Here we're looking for the biaxial strain in the (0001) plane that gives Ga3InB4O12 (R32) a band gap of 2.43 eV, within 0.01 eV. The calculations are done with PBE in ABINIT. Keep in mind that the choices are -2.4, -1.6, -0.8 and 0 %. We can't do a run at any other setting.

First try: -1.6 %, which gives 2.50 eV. We're over the target. To see which way things go, we try -0.8 %, and that gives 2.43 eV. This is close enough to 2.43 eV, within the tolerance, so the search is done after two runs.